Among 12 crystals with the rock-salt structure, which reaches an elastic constant C44 of 14.47 GPa to within 2.00 GPa? Calculations with the chgnet package at the CHGNet 0.3.0 level, one crystal at a time, decide it. From earlier calculations, the candidates have the following volumes per atom:

| candidate | volume per atom (Å³) |
|---|---|
| YAs | 24.8 |
| LaBi | 36.4 |
| InN | 13.2 |
| HfN | 11.6 |
| YBi | 32.0 |
| TiN | 9.6 |
| SiGe | 17.5 |
| SnSe | 27.8 |
| HfC | 12.6 |
| LaAs | 29.0 |
| YP | 22.9 |
| ZrN | 12.3 |

Earlier results show that, for crystals with the rock-salt structure, the elastic constant C44 is mostly lower when the volume per atom is larger. This guides which candidate comes next.

For HfN, the first candidate, the result is 38.22 GPa. Above the target, hence SiGe next, whose volume per atom of 17.5 Å³ is larger. Result: 14.62 GPa. That is within tolerance. This crystal is the one looked for, and the search ends.